The task was to find which of 17 point defects in crystals that contain oxygen had a change in volume per atom of 1.96 %, within 0.30 %. The change in volume per atom was calculated with MACE-MPA-0+D3(BJ) in MACE for one candidate at a time. Before the search, the distance to the site's neighbours of each candidate was collected from earlier calculations:

| candidate | crystal structure | defect | mean distance to neighbours (Å) |
|---|---|---|---|
| Mg2ZnCdO4 | Cmmm | 25% F, −2% biaxial strain in the (110) plane | 2.268 |
| ScTaSi2O8 | I-4m2 | Sb-doped, cell of 36 atoms | 1.866 |
| ZnO | zinc blende | Br-doped, cell of 32 atoms | 2.474 |
| KAlGeO4 | P31c | 25% Si | 1.644 |
| BaO | NiAs type | 4.17% Br | 3.067 |
| LaYAl2O6 | R32 | Cd-doped, cell of 40 atoms | 2.173 |
| Al2O3 | Pbcn | Cd-doped, cell of 40 atoms | 2.204 |
| LiAlC2O6 | R-3 | N-doped, cell of 40 atoms | 1.280 |
| HfSnO4 | Cmmm | Bi-doped, +1.6% biaxial strain in the (100) plane, cell of 24 atoms | 2.239 |
| MgTiO3 | C2/m | N-doped, cell of 30 atoms | 1.945 |
| MgZn7O8 | Amm2 | Ag-doped, cell of 32 atoms | 2.239 |
| SiGeO4 | P2_1/c | Sb-doped, cell of 36 atoms | 1.976 |
| LiTaO3 | R3c | Ni-doped, cell of 40 atoms | 1.876 |
| MgAl2O4 | R3m | 12.5% Ge | 1.978 |
| AlInCu2O4 | P-3m1 | Zn-doped, cell of 32 atoms | 2.159 |
| GaHO2 | Pnma | 25% Pb | 2.336 |
| Mg3ZnO4 | P4/mmm | Cu-doped, cell of 32 atoms | 2.146 |

Earlier results showed a trend for point defects in crystals that contain oxygen: those with a larger distance to the site's neighbours mostly had a larger change in volume per atom. This guided which candidate was tried. The first candidate was Cd-doped Al2O3, with a calculated change in volume per atom of 3.44 %. This was too high, so a crystal with a smaller distance to the site's neighbours was chosen next: MgAl2O4 with 12.5% Ge, whose distance to the site's neighbours was 1.978 Å. It gave 1.90 %. Since this was close enough to 1.96 %, this crystal was the one looked for and the search ended after two runs.